Using SIESTA with LDA, runs at several values of the strain along [110] under uniaxial stress are made until the uniaxial stress of LiAl (Fd-3m) is within 0.20 GPa of 1.85 GPa. Runs are available only at the following settings: -2, -1, +1 and +2 %.

The search starts at −2 %, which gives −2.19 GPa. So far the result is too low. It is known that more stretching needs more tensile stress, which points the search toward +1 %. That run gives 0.93 GPa.

From a straight line through the two latest results, the target should be reached at roughly +1.9 %. At +2 %, the nearest setting available, the result is 1.79 GPa. That falls within the tolerance, which completes the search in three runs.